Search among crystals of space group P312 that contain oxygen for a target longitudinal speed of sound

Which of 13 crystals of space group P312 that contain oxygen has a longitudinal speed of sound of 5.745 km/s, within 0.070 km/s? The longitudinal speed of sound is calculated with MACE-MPA-0 in MACE 0.3.16, one candidate at a time. The candidates and their known mean atomic masses:

```
candidate  mean atomic mass (u)
Zr6CO                        72
CaHfMoO6                     46
BaBiAsO6                     57
PbSbPO6                      51
CaZrMoO6                     36
TaPbAsO6                     62
ScGaCu2O4                    38
BaNbAsO6                     45
CaMoSnO6                     39
CaNbAsO6                     34
MnAsPO6                      29
NbPbAsO6                     52
Hf6CO                       137
```

The choice of the next candidate follows a trend from earlier results for crystals of space group P312 that contain oxygen: where the mean atomic mass is higher, the longitudinal speed of sound is mostly lower.

The first candidate is BaBiAsO6. Its longitudinal speed of sound comes out as 4.610 km/s. The result falls short of the target. Next comes MnAsPO6, whose mean atomic mass is lower at 29 u. Result: 7.275 km/s. A straight line through the two latest results gives a mean atomic mass of about 45 u. BaNbAsO6 comes nearest with 45 u, and its result is 5.398 km/s. By a linear estimate, the target corresponds to a mean atomic mass of about 42 u. Among the remaining crystals, CaMoSnO6 at 39 u is closest. It gives 5.718 km/s. The search ends with this crystal.